Task: among 11 crystals of the Cu3Au type that contain platinum, find one with a minimum optical phonon frequency of 66.66 cm⁻¹ (tolerance 2.00 cm⁻¹). Method: SevenNet-0, in SevenNet, one candidate per run.

The volume per atom of each candidate is known from earlier calculations:

```
candidate  volume per atom (Å³)
Fe3Pt                     13.08
FePt3                     14.62
GaPt3                     15.36
AlPt3                     15.11
InPt3                     16.65
ThPt3                     19.07
Ag3Pt                     17.29
NiPt3                     14.56
Ni3Pt                     12.14
Cu3Pt                     12.86
CrPt3                     15.06
```

Trend for crystals of the Cu3Au type that contain platinum from earlier results: larger volume per atom, mostly lower minimum optical phonon frequency. The candidates are chosen accordingly.

Starting with NiPt3, the minimum optical phonon frequency comes out as 81.78 cm⁻¹. Too high. Next candidate, larger in volume per atom: GaPt3 (15.36 Å³), with 52.01 cm⁻¹. Estimate (straight line, last two results): volume per atom of 14.97 Å³. Remaining candidate closest to it: CrPt3, 15.06 Å³. Result: 69.61 cm⁻¹. Above the target, so the choice moves to a larger volume per atom. AlPt3 (15.11 Å³) gives 67.02 cm⁻¹. This meets the target of 66.66 cm⁻¹, so the search ends with this crystal.